**The share of S replaced by P at which AlAgS2 (P3m1) attains a chosen lattice parameter c**

The aim here is to find the share of S replaced by P at which AlAgS2 (P3m1) has a lattice parameter c of 6.819 Å to within 0.009 Å. We address this with PBEsol in VASP. Runs are available at 0, 5.56, 12.5 and 25 % and at no other settings.

A first run at 25 % returns 6.843 Å.

Because the first run was already at a limit of the range and came out too high, the remaining choices all fall on one side. 5.56 % was next in line and produced 6.779 Å.

Following a straight line through the two most recent runs, we expect the target around 17.7 %. At 12.5 %, the nearest available setting, we obtain 6.798 Å.

No available setting meets the tolerance. The target of 6.819 Å lies between the results for the neighbouring settings 12.5 % and 25 %, but neither is close enough. The nearer of the two is 12.5 %, at 6.798 Å, and a straight line between the two results reaches the target at about 18.3 %.